Finding the biaxial strain in the (11-20) plane at which GaP (R-3m) reaches a given mean nearest-neighbour distance

Consider GaP (R-3m). Calculations with PET-OMAD-S in UPET 0.3.1 are used to find the biaxial strain in the (11-20) plane at which its mean nearest-neighbour distance equals 2.3025 Å, to within 0.0020 Å. The setting cannot be varied freely here, because results can be obtained at -1, 0, +1 and +2 % and at no other values.

Our first run is made at +1 %, and it gives 2.2944 Å. So far the value is too low. Since stretching a crystal usually moves its atoms apart, the next setting should lie on the side that corrects this, and we therefore try +2 %, which gives 2.3032 Å. The result is within the tolerance of the target, so we stop here, having made two runs. To hit 2.3025 Å exactly, interpolation between the runs suggests a setting of about +1.92 %.